A crystal with an electronic permittivity of 2.960, within a tolerance of 0.100, is sought among 15 crystals that contain rubidium. Calculations are performed one crystal at a time, with PBE in VASP.

Earlier calculations provide the minimum direct gap for every candidate, as shown below.

| candidate | structure | minimum direct gap (eV) |
|---|---|---|
| RbLiSO4 | P6_3 | 5.388 |
| RbLi6BiO6 | R-3m | 1.501 |
| Rb2Te | antifluorite | 2.067 |
| RbMgScN2 | P-4m2 | 2.144 |
| CsRbTiCl6 | F-43m | 2.238 |
| CsRb3H2Br2 | I4/mmm | 3.005 |
| Rb3BrCl2 | P-6m2 | 4.227 |
| CsRbICl | R3m | 3.805 |
| RbLuS2 | R-3m | 3.096 |
| RbKHgO2 | I4mm | 2.041 |
| Rb3BrCl2 | P-3m1 | 4.546 |
| CsRbGa2S4 | C2 | 2.927 |
| RbBF4 | P4/mbm | 6.006 |
| Cs2RbCl3 | I4/mmm | 4.788 |
| RbClO3 | R3m | 5.351 |

For crystals that contain rubidium, earlier results indicate that the electronic permittivity is mostly lower where the minimum direct gap is larger. The candidates are chosen on this basis. Starting with CsRb3H2Br2, a value of 2.613 was obtained. To bring the value up, the next pick had a smaller minimum direct gap. It was CsRbTiCl6, whose minimum direct gap was 2.238 eV, and the result was 3.014. The target of 2.960 is thereby met within the tolerance, and this crystal is identified as the one sought.